Among 16 crystals that contain oxygen, one is sought whose minimum direct gap equals 2.57 eV within 0.20 eV. Each candidate is calculated in turn with LDA in SIESTA. Earlier calculations give the formation energy of each candidate, as listed in the following table.

| candidate | formation energy (eV/atom) |
|---|---|
| Al2O3 (R3m) | -3.37 |
| Mg5HgO6 (P-6m2) | -2.65 |
| SiO2 (P4_2/mnm) | -3.16 |
| ZnCO3 (R-3c) | -1.87 |
| ZrHfSn2O8 (I-4) | -2.92 |
| Ba2CaMoO6 (Fm-3m) | -3.22 |
| TiGeO4 (P-4m2) | -2.57 |
| CdTiO3 (R-3) | -2.71 |
| YAgO2 (R-3m) | -2.58 |
| Ba2ZrHfO6 (P4/mmm) | -3.85 |
| CdCu2O4 (I4_1/a) | -0.95 |
| ZnO (P4_2/mnm) | -1.73 |
| SrCaZr2O6 (I-42m) | -3.78 |
| Ba2BiAsO6 (Fm-3m) | -2.32 |
| SiO2 (C2) | -3.04 |
| Ca2TaBiO6 (I4/m) | -2.88 |

In earlier results for crystals that contain oxygen, those with a higher formation energy mostly had a smaller minimum direct gap. The search relies on this trend when choosing candidates.

The first candidate is ZrHfSn2O8, whose minimum direct gap comes out as 3.15 eV.

The value exceeds the target. The next choice is Mg5HgO6, which has a higher formation energy of -2.65 eV/atom, and the calculation gives 0.39 eV.

The last two results, joined by a straight line, indicate a formation energy of about -2.86 eV/atom. The next candidate is therefore Ca2TaBiO6, whose formation energy of -2.88 eV/atom is closest, and the calculation gives 2.46 eV.

That result is within the tolerance, so this is the crystal that was sought.